At what thickness of a hydrogen-capped film with (10-10) faces is the band gap of C (P6_3/mmc) equal to 7.91 eV, within 0.05 eV? Non-SCC DFTB+LJ calculations in DFTB+ 25.1 give the answer. The search is limited to 4.4, 8.7, 13.1 and 17.4 Å, as runs at other settings are not possible.

Starting at 13.1 Å gives 7.68 eV. This falls short of the target. To find the direction, a second run is made at 8.7 Å. The result is 7.93 eV. Close enough to the target. Search finished after two runs.